### On the share of Sb replaced by P needed for a given mean nearest-neighbour distance in GaSb (zinc blende)

At which share of Sb replaced by P does the mean nearest-neighbour distance of GaSb (zinc blende) reach 2.347 Å, within 0.010 Å? Calculations with r2SCAN+D4 in VASP answer this. Runs could be performed at 0, 25, 50, 75 and 100 % and at no other settings.

At 0 %, the first run yields 2.644 Å. With the first run placed at the extreme end of the range and its result too high, the search could only move in one direction. 25 % was therefore tried next, giving 2.498 Å.

A straight line through the last two runs reaches the target at about 51 %. The nearest available setting is 50 %, which gives 2.458 Å. Although the last step moved in the right direction, it fell short, and a run further on at 100 % gives 2.353 Å. So 100 % is the answer, with a value of 2.353 Å, found after four runs.